Suppose we need the formation energy of Ba3TiMoO8 (R3m) to be -2.8821 eV/atom, to within 0.0010 eV/atom. At which share of Ba replaced by Sr does that happen? Calculations with PBEsol in VASP can tell us. Keep in mind that runs can only be done at the following settings: 0, 33.3, 66.7 and 100 %.

Starting at 66.7 %, the result is -2.8562 eV/atom. This value is above the target, and one point alone does not show the direction to move. A second run at 0 % gives -2.8826 eV/atom. Since this lies within the tolerance, no further runs are needed.